Calculations with G0W0@PBE in ABINIT 10.8.3 were used to establish the pressure at which KI (NiAs type) attained a minimum direct gap of 6.084 eV, with a tolerance of 0.010 eV. Before the properties were calculated, each structure had been relaxed at the PBE level. The grid of settings comprised 0, 1, 2 and 3 GPa only.

The first run, at 0 GPa, gave 5.837 eV. The starting run was made at the end of the available range, and its value was too low. Only settings on one side were left, and 2 GPa was tried next. It gave 6.026 eV. A straight line through the last two runs reached the target at about 2.6 GPa. The nearest available setting was 3 GPa, which gave 6.082 eV. This lay close enough to the target of 6.084 eV, and the search stopped after three runs.